The target here is a mean nearest-neighbour distance of 2.287 Å for In2CS (P3m1), accepted within 0.001 Å. Runs at different values of the biaxial strain in the (0001) plane are calculated with PBEsol in VASP until one meets it. Runs are available only at the following settings: -1, 0, +1 and +2 %.

A first run is made at 0 %. It gives 2.269 Å. The next setting follows from the fact that stretching a crystal usually moves its atoms apart. Since the value so far is too low, the run is made at +2 %, and the result is 2.287 Å. That is close enough to the target of 2.287 Å, and the search stops after two runs.